**On the pressure required for a given lattice parameter a of NbC (rock salt)**

The task is to find the pressure at which the lattice parameter a of NbC (rock salt) reaches 4.479 Å, within 0.002 Å. This is answered by calculations with PET-MAD-S 1.6 in UPET 0.3.1. The settings for which runs can be made are limited to 0, 1.5, 3 and 4.5 GPa. Values between or beyond these cannot be calculated.

A first run is made at 0 GPa. It gives 4.500 Å.

It is known that pressure usually shortens the lattice parameters. As the value so far is too high, the next setting lies on the side this indicates, and the run at 3 GPa gives 4.478 Å. This result is acceptable within the tolerance, which ends the search.